Determination of the thickness of a film with (11-20) faces yielding a specified mean nearest-neighbour distance for AlGaInN3 (P3m1)

For AlGaInN3 (P3m1), the thickness of a film with (11-20) faces that brings the mean nearest-neighbour distance to 1.911 Å within 0.001 Å was sought through calculations with PBEsol in VASP 6.6.1. Results can be obtained at 4.9, 6.5, 8.1 and 9.8 Å, and at no other settings.

The calculation at 4.9 Å, the first of the series, gave 1.888 Å. Since the first run, at the outermost setting, gave too low a value, only one direction was left open. Accordingly, 6.5 Å was examined next, and 1.894 Å was obtained. The direction proved correct but the step too small, and a further run at 8.1 Å gave 1.911 Å. The value agrees with the target of 1.911 Å within the tolerance, and the search was therefore stopped after three runs.

The runs described above are listed in the following table in the order in which they were performed.

```
thickness (Å)  mean nearest-neighbour distance (Å)
4.9                                          1.888
6.5                                          1.894
8.1                                          1.911
```